**Finding the biaxial strain in the (11-20) plane at which MgCdHgSe3 (P3m1) reaches a wanted strain normal to the plane**

We look for the biaxial strain in the (11-20) plane at which MgCdHgSe3 (P3m1) has a strain normal to the plane of 0.7 % (to within 0.2 %), using r2SCAN in VASP 6.6.1. Runs can be performed at -1.6, -0.8, +0.8 and +1.6 %, but not at any intermediate setting.

A first run at +1.6 % gives -1.5 %.

So far the value is too low. We know that a crystal that is stretched in a plane usually gets thinner across it, so the search continues with +0.8 % and obtains -0.8 %.

By a linear estimate the target lies near -0.91 %. The nearest setting we can use is -0.8 %, which gives 0.8 %.

That result meets the target of 0.7 % within the tolerance, and we stop after three runs.